Which of 11 point defects in crystals that contain sulfur has a defect formation energy of 1.36 eV, within 0.10 eV? We calculate the defect formation energy candidate by candidate with PBE+D3(BJ) in Quantum ESPRESSO 7.5.

Earlier calculations give the maximum shift of a host atom for every candidate, as the following table shows.

```
candidate  crystal structure                                                                      defect  max. shift of a host atom (Å)
Ga4Se3S                 P3m1                                           Li interstitial, cell of 33 atoms                          0.158
GaIn3Se3S               P3m1                                         In-on-Ga antisite, cell of 32 atoms                          0.173
BiSCl                   Pnma                                                 S vacancy, cell of 23 atoms                          0.492
GeSnS4                  P3m1                                           Ge interstitial, cell of 25 atoms                          0.344
In2SeS                   R3m                        In vacancy (next to 1 In and 3 Se), cell of 27 atoms                          1.232
CuBiSCl2                Cmcm                                          Bi-on-S antisite, cell of 30 atoms                          0.812
In4Se3S                 P3m1                                  In vacancy (site 2 of 4), cell of 31 atoms                          1.335
GaIn2S4                 P3m1                                  S vacancy (next to 3 In), cell of 27 atoms                          0.498
AlPS4                   P222                                   P vacancy (site 1 of 2), cell of 23 atoms                          0.724
SnS2               CdI2 type  Sn-on-S antisite, +1% biaxial strain in the (0001) plane, cell of 27 atoms                          0.190
SnSeS                   P3m1                                   S vacancy (site 2 of 4), cell of 35 atoms                          0.630
```

For point defects in crystals that contain sulfur, earlier results link a larger maximum shift of a host atom with a higher defect formation energy in most cases. The next choice relies on this.

The search opens with the S vacancy in GaIn2S4. Its defect formation energy is 0.36 eV. The result lies below the target. We move to a larger maximum shift of a host atom and choose the Bi-on-S antisite in CuBiSCl2 (0.812 Å), which yields 2.31 eV. From a linear estimate through the last two points, the target lies at a maximum shift of a host atom of about 0.659 Å. The S vacancy in SnSeS, at 0.630 Å, comes closest and returns 1.41 eV. The value meets the target of 1.36 eV within the tolerance, so this crystal is the one we want.